Which share of Zn replaced by Mg gives ZnSiN2 (Pna2_1) a formation energy of -0.8234 eV/atom, within 0.0200 eV/atom? To find out, we calculate the formation energy with PBE in Quantum ESPRESSO at several settings. The choice is restricted to 0, 25, 50, 75 and 100 %, since these are the only settings at which a run can be made.

The first run, at 0 %, gives -0.7853 eV/atom. Starting at an end of the range gave a value that was too high. That leaves a single direction to search in, and the next choice is 50 %. It yields -0.9868 eV/atom.

Since 0 % and 50 % bracket the target, the next run is at 25 %, between the two. The result is -0.8859 eV/atom. Linear interpolation between 0 % and 25 % suggests the target of -0.8234 eV/atom would be reached at about 9 %, but that is not one of the available settings. Neither 0 % nor 25 % lands within the tolerance. The closer one is 0 %, which gives -0.7853 eV/atom.

To keep track of the procedure, the table below shows every run in turn, from the first to the last.

```
share replaced (%)	formation energy (eV/atom)
0	-0.7853
50	-0.9868
25	-0.8859
```